**Band gap as a selection criterion within crystals that contain aluminium**

The aim is to find, among 12 crystals that contain aluminium, a crystal whose band gap is 6.1 eV to within 0.1 eV. The band gap was computed with PBEsol in SIESTA, one candidate at a time. The geometries entering these calculations come from a prior relaxation with r2SCAN. The following table gives the known mean atomic mass of each candidate.

| candidate | mean atomic mass (u) |
|---|---|
| TaAlSe4 (I4_1md) | 87.30 |
| AlGaIn2P4 (Cm) | 56.28 |
| NbAlRhMo (P4mm) | 79.69 |
| AlGaIn2N4 (P3m1) | 47.80 |
| ScAlO3 (cubic perovskite) | 23.99 |
| Ti6AlNi (Pm-3) | 46.61 |
| CaAlBiO (P6_3mc) | 73.01 |
| Al2O3 (R-3c) | 20.39 |
| Sc2AlIn3N6 (P2/m) | 45.45 |
| AlCo2SiGe2 (P-4m2) | 53.03 |
| Al2NiCu3O6 (C2/m) | 33.27 |
| CaAlPO (P6_3mc) | 28.51 |

The choice is guided by earlier results for crystals that contain aluminium: those with a higher mean atomic mass mostly have a smaller band gap.

Starting with TaAlSe4, we obtain a band gap of 0.0 eV. Too low a value calls for a lower mean atomic mass. The next candidate is Al2O3, at 20.39 u, and it gives 6.2 eV. That matches the target of 6.1 eV, so this is the crystal sought, found after two runs.